The task in this exercise is to find the share of Ti replaced by Zr that brings the mean nearest-neighbour distance of HfTi3O8 (C2/m) to 1.9710 Å, to within 0.0040 Å, using PBEsol as implemented in VASP. Calculations are available only at the following settings: 0, 33.3, 66.7 and 100 %.

Starting at 100 %, the calculation yields 2.0847 Å. Here the first result is too high, and it came from an extreme setting. That leaves settings on one side only. Taking 33.3 % next, we obtain 1.9691 Å. Since this result is within the tolerance of the target, no further run is needed. By interpolation, the setting for exactly 1.9710 Å is about 34.4 %.